How the pressure can be chosen to give Li2WSnO6 (P4/m) a required band gap

Our question concerns Li2WSnO6 (P4/m): for which pressure is its band gap equal to 2.613 eV, within a tolerance of 0.020 eV? We answer it by calculation, using ABINIT with WC. The geometry of each crystal was fixed in advance by a relaxation with PBEsol. In the present case, a calculation can be run at 0, 2.5, 5 and 10 GPa only.

To begin with, we try 5 GPa, and the result is 2.423 eV. We are below the target, and from one result we cannot yet tell the direction. We therefore calculate at 0 GPa as well, with the result 2.226 eV.

If we draw a straight line through the last two runs, it meets the target at roughly 9.8 GPa. We therefore take the nearest available setting, 10 GPa, and obtain 2.601 eV. With this result the target is met within the tolerance. In total the search required three runs.